In this example we search among 14 crystals of space group Cm. The goal is a transverse speed of sound of 1.038 km/s, within 0.090 km/s. We run SevenNet-0 calculations in SevenNet, one candidate after another.

The next table shows one known value per candidate. It is the volume per atom, taken from earlier calculations.

| candidate | volume per atom (Å³) |
|---|---|
| Al6SbAsP4 | 22.39 |
| Ge3SnPb3C | 28.92 |
| Al2Se2S | 24.66 |
| AlGa3Bi2As2 | 28.17 |
| Al2Ga4As3P3 | 22.20 |
| YScIn2N4 | 13.13 |
| Sc2Al3InCu3O12 | 11.21 |
| Mg3Zn2CdO6 | 13.02 |
| LaY5Al2O12 | 13.78 |
| Mg2Zn3O5 | 12.36 |
| NiPd2Sb4 | 21.25 |
| CuAgSi4Sb6 | 27.97 |
| Si5C7 | 9.67 |
| MgZn6O7 | 12.40 |

We can use earlier results for crystals of space group Cm. In these, a larger volume per atom usually comes with a lower transverse speed of sound. So the volume per atom helps us choose. Our first choice is Mg3Zn2CdO6. For it we obtain 2.926 km/s. The value lies above the target. The next candidate should have a larger volume per atom. Al2Se2S has 24.66 Å³, and it gives 2.354 km/s. The target is lower than this. We move to a crystal with a larger volume per atom. That is Ge3SnPb3C, at 28.92 Å³. The result is 1.015 km/s. Here we have found the crystal we were looking for. No more candidates need checking.